Using the unnamed code and PBE, we sought the biaxial strain in the (100) plane at which the density of GaAlN2 (Cm) comes to 4.895 g/cm³, with a tolerance of 0.010 g/cm³. Runs are available only at -3.6, -2.4, -1.2 and 0 %.

First result: 4.624 g/cm³, at 0 %. With the value too low and given that stretching a crystal usually lowers its density, the search continues at -2.4 %: 4.798 g/cm³. A linear estimate from the last two runs puts the target at about -3.7 %, so we run the closest setting, -3.6 %, and get 4.891 g/cm³. That matches 4.895 g/cm³ within tolerance, so the search stops here, after three runs.